A screen of crystals that contain cadmium for a target minimum optical phonon frequency

We searched 11 crystals that contain cadmium for a minimum optical phonon frequency of 132.1 cm⁻¹ (within 3.0 cm⁻¹). The minimum optical phonon frequency of each candidate was computed in turn with PET-OMAD-S in UPET. Each candidate's bulk modulus is already available from earlier calculations, and we list these values here.

| candidate | structure | bulk modulus (GPa) |
|---|---|---|
| Zn2Cd2TeSe3 | Cm | 51.3 |
| Cd2Si | antifluorite | 64.2 |
| Cd4HgTe3Se2 | Imm2 | 44.4 |
| CdNi3C | Pm-3m | 197.5 |
| Ca2CdPd2 | Immm | 64.7 |
| Mg2Cd6Se5S3 | R3m | 70.7 |
| Be5CdTe3S3 | P3m1 | 64.8 |
| Li4CdPdPb2 | R3m | 46.2 |
| CdHgTeSe | Pmm2 | 44.8 |
| CdSn5S6 | C2/m | 59.2 |
| Cd3SnTe2Se2 | C2/m | 53.2 |

In earlier results for crystals that contain cadmium, candidates with a higher bulk modulus mostly also had a higher minimum optical phonon frequency, so we let the bulk modulus steer the search.

The first candidate is Mg2Cd6Se5S3, with a minimum optical phonon frequency of 29.7 cm⁻¹. To bring the result up, we pick a crystal with a higher bulk modulus, namely CdNi3C (197.5 GPa), and obtain 133.0 cm⁻¹. This meets the target of 132.1 cm⁻¹ within the tolerance, so the search ends with this crystal.